### Adjusting share of Ta replaced by Nb to reach a set lattice parameter a for Ta2O5 (Pbam)

For Ta2O5 (Pbam), the share of Ta replaced by Nb giving a lattice parameter a of 5.7409 Å within 0.0020 Å is sought by calculation (PBE, VASP). Only the following settings are open for runs: 0, 25, 50, 75 and 100 %.

Starting at 100 %, the result is 5.7278 Å. The starting setting was the end of the available range, and its value was too low. The search can move in one direction only. Next: 50 %, giving 5.7553 Å. A straight line through the last two runs reaches the target at about 76 %. Nearest available setting 75 %: 5.7416 Å. That meets the target 5.7409 Å within tolerance. Search stopped after three runs.